# Screening films with (100) faces by ionisation energy

Task: find, among 12 films with (100) faces, a crystal whose ionisation energy is 3.51 eV (tolerance 0.10 eV). Method: PBE, program: VASP, one candidate per run.

From earlier calculations, the band gap of every candidate is known. The values are:

| candidate | crystal structure | film | band gap (eV) |
|---|---|---|---|
| AgInTe2(100) | P-42_1m | 11.0 Å | 0.432 |
| In5SbAs2P2(100) | Imm2 | 4.4 Å | 1.526 |
| MgZnF4(100) | P-42_1m | 9.5 Å | 4.542 |
| Si3GeSn2(100) | Imm2 | 8.3 Å, H-capped | 0.739 |
| In2SeS2(100) | C2 | 4.9 Å | 0.756 |
| Mg2SiSnN4(100) | I-4 | 4.7 Å | 0.704 |
| NaAg4Br5(100) | C2/m | 17.9 Å | 0.726 |
| Si3Ge2C(100) | Imm2 | 3.6 Å | 0.818 |
| ZrO2(100) | Pca2_1 | 5.3 Å | 3.756 |
| HfWO4(100) | P-1 | 5.0 Å | 0.376 |
| Pb5Se2S3(100) | Imm2 | 4.3 Å | 1.669 |
| Ga5SbP4(100) | Imm2 | 8.0 Å | 1.170 |

In earlier results for films with (100) faces, the band gap and the ionisation energy mostly rise together: a larger band gap, a higher ionisation energy. This trend guides the search among the candidates.

First candidate: NaAg4Br5(100), with 6.04 eV. Since the value exceeds the target, we move to a smaller band gap and take HfWO4(100), whose band gap is 0.376 eV. The result is 3.49 eV. This crystal meets the target 3.51 eV within the tolerance, so it is the one sought. The search ends after two runs.